### Finding the biaxial strain in the (001) plane at which Ba4ZrHfTi2O12 (I4/mmm) reaches a given volume per atom

At what biaxial strain in the (001) plane does the volume per atom of Ba4ZrHfTi2O12 (I4/mmm) reach 13.47 Å³, to within 0.01 Å³? We answer this with calculations using PBEsol in VASP 6.6.1. In this exercise the calculations can be carried out only at the settings -0.5, 0, +0.5 and +1 %, so the answer must be chosen from among these values.

A first calculation at 0 % yields 13.57 Å³.

At this stage the value is too high. It is known that stretching a crystal usually gives it more volume, and so the setting -0.5 % should bring the value closer to the target. The run gives 13.48 Å³.

Since this is close enough to the target of 13.47 Å³, no further runs are needed.